A search over share of Te replaced by S for a given Debye temperature in ZnCd2Te3 (C2)

At what share of Te replaced by S does the Debye temperature of ZnCd2Te3 (C2) come to 185.9 K, within 3.0 K? Calculations with PBEsol in the unnamed plane-wave code will settle this. We should keep in mind that runs can only be made at the following settings: 0, 16.7, 50 and 83.3 %.

We begin at 50 % and obtain 205.1 K. We are too high, but one run does not show which direction lowers the value. A second run at 16.7 % gives 186.9 K. This result is within the tolerance, so the search is finished.